We seek, among 13 crystals that contain oxygen, a crystal whose effective electron mass is 0.518 mₑ to within 0.030 mₑ. Each candidate is calculated in turn using HISS in the unnamed plane-wave code.

Values of band gap for the candidates, known from earlier calculations, are given in the table.

| candidate | structure | band gap (eV) |
|---|---|---|
| CaGeO3 | cubic perovskite | 4.123 |
| Sc2TaN3O | Immm | 1.522 |
| Zn2SiSnO6 | R3 | 5.465 |
| TiZn2GeO6 | R3 | 5.240 |
| Zn2SeO | P-4m2 | 2.051 |
| Ca2SiGeO6 | Fm-3m | 5.463 |
| Y2NiO4 | I4/mmm | 3.430 |
| LuGaO3 | R-3c | 6.891 |
| Y2TaN3O | Immm | 1.775 |
| BaSrZr2O6 | Imm2 | 5.873 |
| SiPb2O4 | I4/mmm | 2.558 |
| LuScV2O8 | I-4m2 | 5.206 |
| AlGa2Cu3O6 | C2/m | 3.837 |

Earlier results for crystals that contain oxygen show that those with a larger band gap mostly have a larger effective electron mass. This guides the choice of the next candidate.

The first run concerns Sc2TaN3O and gives 0.271 mₑ. The result is below target, so a larger band gap is called for. Zn2SeO has 2.051 eV and comes out at 0.184 mₑ. Contrary to the expected trend, Zn2SeO lies further from the target. The band gap alone does not decide the outcome, and we proceed. Since the value falls short of the target, the search moves to a larger band gap and takes Y2NiO4 (3.430 eV). Its result is 0.503 mₑ. The search therefore ends with this crystal.